**GaAlAs2 (P-4m2): pressure required for a target maximum zone-centre phonon frequency without LO shift**

Calculations with PBEsol in VASP serve to find the pressure at which the maximum zone-centre phonon frequency without LO shift of GaAlAs2 (P-4m2) equals 378.08 cm⁻¹ within 0.80 cm⁻¹. Runs could be performed at 0, 1, 2 and 3 GPa and at no other settings.

At 1 GPa, the first run yields 372.80 cm⁻¹. This is too low, and a single run does not show which way to go, so a second run is made at 2 GPa. It gives 378.00 cm⁻¹. At 2 GPa, the result of 378.00 cm⁻¹ lies within the tolerance, and the search ends after two runs.